A crystal with a volume per atom of 9.78 Å³ (tolerance 0.30 Å³) is sought among 14 crystals that contain molybdenum. Each candidate is calculated in turn, using PBEsol in the unnamed code.

The candidates are listed with their known mean atomic masses:

\begin{tabular}{lrr}
\hline
candidate & structure & mean atomic mass (u) \\
\hline
CrMoSi2S2 & P2/m & 44.71 \\
MnMoN2 & P-6m2 & 44.73 \\
Ti3CrMoN5 & I4mm & 36.16 \\
VMoSi4 & C2/m & 43.21 \\
Ti3Mo2 & R-3m & 67.10 \\
TiMoCN & P4mm & 42.46 \\
TiVMo2N4 & P3m1 & 43.34 \\
ZrNbMo2N4 & P2/m & 54.01 \\
PtIrWMo & Pmmm & 166.77 \\
Nb2VMoO8 & Cmm2 & 38.39 \\
TaMo2 & I4/mmm & 124.28 \\
AlMo & Cmmm & 61.47 \\
Hf2WMoO10 & Cm & 56.91 \\
TaNbMo2 & Cmm2 & 116.44 \\
\hline
\end{tabular}

In earlier results for crystals that contain molybdenum, the volume per atom is mostly larger where the mean atomic mass is higher. This was taken as a guide for the search among crystals that contain molybdenum. For VMoSi4, taken first, the volume per atom is found to be 12.90 Å³. Since the result is too high, Ti3CrMoN5 follows, its mean atomic mass being lower at 36.16 u. It gives 9.25 Å³. This is too low, so a crystal with a higher mean atomic mass is taken next: TiMoCN, with 42.46 u. It gives 9.79 Å³. This matches the target within the tolerance, and the search ends with this crystal.